### Screening films with (11-20) faces by ionisation energy

Here the task is to find, among 9 films with (11-20) faces, a crystal whose ionisation energy is 5.9 eV, with a tolerance of 0.1 eV. Each candidate is calculated separately with r2SCAN+D3(BJ), running VASP. The crystal structures had been relaxed beforehand with a different method, r2SCAN. I start from the band gap of the candidates, which is known from earlier calculations:

| candidate | crystal structure | film | band gap (eV) |
|---|---|---|---|
| MgHgSe2(11-20) | R3m | 10.7 Å | 1.482 |
| AlGa2As3(11-20) | P3m1 | 10.0 Å | 1.091 |
| Li2HCl(11-20) | R-3m | 11.6 Å | 4.251 |
| In2SbAs(11-20) | R3m | 8.9 Å | 1.004 |
| CsSbF6(11-20) | R-3 | 11.3 Å | 6.221 |
| Hg2TeS(11-20) | R3m | 8.8 Å | 0.995 |
| BaSrO2(11-20) | P-6m2 | 9.1 Å | 1.309 |
| MgGeN2(11-20) | R3m | 6.4 Å | 1.339 |
| InAs(11-20) | wurtzite | 10.7 Å | 1.138 |

Earlier results tell me that, for films with (11-20) faces, the ionisation energy mostly follows the band gap. This guides which candidate I try next. For CsSbF6(11-20), the first candidate, I find 10.0 eV. That is too high, so I turn to a crystal with a smaller band gap: MgHgSe2(11-20), at 1.482 eV. It gives 5.9 eV. The result lies within the tolerance of the target, which makes this the crystal I wanted.